Among 11 crystals of space group I4/mmm, we want the one whose mean nearest-neighbour distance lies within 0.020 Å of 2.335 Å. We calculate the mean nearest-neighbour distance for one candidate at a time with PBE, using GPAW.

The table below gives the known mean atomic mass of each candidate.

| candidate | mean atomic mass (u) |
|---|---|
| LaOs2Si2 | 115.1 |
| LaIr2Si2 | 115.9 |
| TiGe2 | 64.4 |
| NiCu2 | 61.9 |
| CoSi2 | 38.4 |
| Cd2SnSe3 | 96.7 |
| Sr2VO4 | 41.5 |
| SrRh2Ge2 | 87.7 |
| ZnAg2 | 93.7 |
| ScNi2Si2 | 43.7 |
| W2Ge | 146.8 |

Earlier results for crystals of space group I4/mmm show that those with a higher mean atomic mass mostly have a larger mean nearest-neighbour distance. We use this to guide the choice of the next candidate. Starting with TiGe2, we obtain 2.768 Å. Since the value is too high, the next choice is CoSi2, whose mean atomic mass of 38.4 u is lower. It yields 2.345 Å. That result is within the tolerance, so this crystal is the one sought.